I searched for the biaxial strain in the (001) plane that gave GaSb (zinc blende) a mean nearest-neighbour distance of 2.6360 Å within 0.0020 Å, calculating each setting with PET-MAD-S 1.6 in UPET. The calculations could only be run at -3.6, -2.4, -1.2 and 0 %.

At 0 %, the first result was 2.6580 Å. The result so far was too high, and stretching a crystal usually moves its atoms apart. That pointed to -1.2 % as the next setting, which gave 2.6473 Å.

Drawing a straight line through the last two results put the target at roughly -2.5 %, so I ran the closest available setting, -2.4 %. It gave 2.6363 Å. With that run inside the tolerance, the search was complete after three runs.